### Finding the biaxial strain in the (0001) plane at which CoNi2Si6 (P-3m1) reaches a target strain normal to the plane

The goal is a strain normal to the plane of 0.5 % for CoNi2Si6 (P-3m1), within 0.1 %, by adjusting the biaxial strain in the (0001) plane. The runs below were done with PBE in VASP. Runs can be set up at -1.5, -0.75, +0.75 and +1.5 %, but not at any setting other than these.

I started at +1.5 %, which gives -0.7 %. Here it helps to recall that a crystal that is stretched in a plane usually gets thinner across it. The value is currently too low, so the next run uses +0.75 % and gives -0.4 %. Fitting a straight line to the last two runs gives roughly -1.50 %. Taking the nearest available setting, -1.5 %, the result is 1.0 %. From a straight line through the two most recent results, the target should be at about -0.70 %. The run at -0.75 %, as close as possible to that, gives 0.4 %. That is within tolerance of the target, so the search stops here.

The full list of runs, in the order they were carried out, is below.

| strain (%) | normal strain (%) |
|---|---|
| 1.5 | -0.7 |
| 0.75 | -0.4 |
| -1.5 | 1.0 |
| -0.75 | 0.4 |